Finding the thickness of a film with (111) faces at which Cs2GeCl6 (Fm-3m) reaches a given electron affinity

Our task is to locate the thickness of a film with (111) faces that brings the electron affinity of Cs2GeCl6 (Fm-3m) to 4.70 eV, within 0.02 eV, by means of LDA calculations in Quantum ESPRESSO. The admissible settings for a run are 5.7, 11.4, 17.1 and 22.8 Å. No other values can be treated.

Starting at 22.8 Å, we obtain 4.73 eV. The first run was made at the extreme setting, and the value obtained is too high. Only settings on one side remain, so 17.1 Å is taken next. It gives 4.69 eV. This value is close enough to 4.70 eV, and the search is complete after two runs.